We look for the pressure that brings the longitudinal speed of sound of SiC (zinc blende) to 12.03 km/s, allowing a tolerance of 0.01 km/s. The calculations use PET-OMAD-S in UPET 0.3.1. Calculations are available only at 0, 2, 4 and 8 GPa, so the answer has to be one of these settings.

At 4 GPa, the starting point, the result is 11.89 km/s.

We are below the target, but one result is not enough to fix the direction. A run at 8 GPa gives 12.03 km/s.

We have thus reached 12.03 km/s within the tolerance, and the search finishes here.